**Tuning the density of Hf4Ni7Ge6 (Im-3m) by share of Hf replaced by Zr**

The target is a density of 9.8 g/cm³ for Hf4Ni7Ge6 (Im-3m), with an accepted deviation of 0.1 g/cm³. The required share of Hf replaced by Zr is found from a series of PBE calculations in Quantum ESPRESSO. Runs are possible at the following settings only: 0, 25, 50, 75 and 100 %.

The first run is made at 100 % and gives 8.0 g/cm³. Because the first run was placed at the end of the available range and its value was too low, the search is restricted to the settings on one side. The next run uses 50 %, and 9.2 g/cm³ is obtained. A straight line through the last two runs reaches the target at about 25 %. The nearest available setting, 25 %, is used next and gives 9.8 g/cm³. This result is accepted as within the tolerance, and the search is concluded.